Aim: among 10 crystals of space group P2_1/m that contain sulfur, find one with a minimum direct gap of 1.19 eV, within 0.02 eV. Candidates are calculated one by one with r2SCAN+D3(BJ) in GPAW 26.7.0. Candidates and their formation energy from prior calculations:

<table>
<tr><th>candidate</th><th>formation energy (eV/atom)</th></tr>
<tr><td>W2SeS3</td><td>-0.913</td></tr>
<tr><td>Sb4Se3S3</td><td>-0.336</td></tr>
<tr><td>WMoSe3S</td><td>-0.779</td></tr>
<tr><td>Sn2SeS3</td><td>-0.559</td></tr>
<tr><td>SnSeS</td><td>-0.520</td></tr>
<tr><td>Mo2SeS3</td><td>-0.992</td></tr>
<tr><td>Mo2TeSe2S</td><td>-0.712</td></tr>
<tr><td>HfSeS</td><td>-1.731</td></tr>
<tr><td>PtSeS</td><td>-0.470</td></tr>
<tr><td>ZrS3</td><td>-1.543</td></tr>
</table>

The choice of candidate relies on earlier results for crystals of space group P2_1/m that contain sulfur, in which a higher formation energy mostly came with a smaller minimum direct gap.

1. Starting with Mo2SeS3, the minimum direct gap comes out as 1.54 eV.
2. Since the value is above the target, Sb4Se3S3 follows, with its higher formation energy of -0.336 eV/atom. It gives 1.19 eV.

The target was 1.19 eV, and this crystal meets it. Search stopped after two runs.